We want the volume per atom of Ti (hcp) to be 16.70 Å³, give or take 0.03 Å³. The setting we change is the biaxial strain in the (0001) plane. Each run is a PET-OMAD-S calculation in UPET 0.3.1. Keep the available settings in mind. They are -3.6, -2.4, -1.2 and 0 %, and nothing in between.

The first try is at −3.6 %, and it gives 16.02 Å³. With the value too low, we look to what we know: stretching a crystal usually gives it more volume. This points to −1.2 %, which gives 16.48 Å³. From the last two runs, a linear estimate puts the target at about −0.1 %. We take 0 %, the closest available. It gives 16.71 Å³. Good, that is within the tolerance. No more runs are needed.